At which pressure does the volume per atom of ZnPbTe2 (R-3m) come to 25.829 Å³, within 0.080 Å³? This is answered with calculations using LDA in SIESTA. The choice is limited to 0, 1, 2, 3 and 4 GPa, because runs were possible only at these settings.

A first run at 2 GPa results in 26.558 Å³. Up to this point the value was too high. It is known that pressure lowers the volume per atom, so the search moved to 4 GPa and obtained 25.809 Å³.

The result lies close enough to 25.829 Å³ to count as a match, and the search stopped here. Exactly 25.829 Å³ would lie at about 3.95 GPa, based on interpolation between the runs.